**Selecting from crystals that contain nitrogen by their minimum direct gaps**

The task is to find, among 12 crystals that contain nitrogen, one whose minimum direct gap is 2.47 eV within 0.20 eV. Candidates are calculated one by one with PBE0, using VASP 6.6.1. Relaxation of the crystal structures had been carried out with PBEsol before the present calculations.

As a guide, the known mean atomic mass of each candidate is collected in the table that follows.

```
candidate   structure  mean atomic mass (u)
Al3BN4             Pm                    18
La2AsN           P3m1                    92
NaTiCuN2        P-4m2                    32
Sc2AlN3         P-3m1                    26
Al2B3N5            C2                    16
Na6BiN          P-6m2                    45
MgGaInSnN4         Pm                    48
Cu4BrN          P-43m                    58
Sc2AlInN4        P3m1                    36
YSc4InN6         P4mm                    39
Al2In5As6N       Imm2                    78
ScAl2N3          P3m1                    23
```

Previous results for crystals that contain nitrogen indicate that a higher mean atomic mass mostly comes with a smaller minimum direct gap. Candidates are chosen with this in mind. For Sc2AlInN4, the first candidate, the calculation gives 3.52 eV. Above the target as it is, this result calls for a crystal with a higher mean atomic mass. The choice falls on MgGaInSnN4, with 48 u, which gives 2.41 eV. This crystal is the one sought, and the search ends after two runs.